For MgAl2O4 (spinel) we set out to find the share of Al replaced by Ga at which its formation energy reaches -2.46 eV/atom, within 0.04 eV/atom, by calculation with HSE06 in VASP. The calculations could only be carried out at 0, 25, 50, 75 and 100 %, so the answer has to be read from these settings.

At 0 %, the first calculation returned -3.15 eV/atom. After the first run, made at an extreme of the range, came out too low, the direction of the search was fixed, and the following run at 50 % produced -2.70 eV/atom. A linear estimate from the latest two points places the target at roughly 77 %, and the run at the nearest setting, 75 %, returned -2.48 eV/atom. Since this is within the tolerance, the search was complete.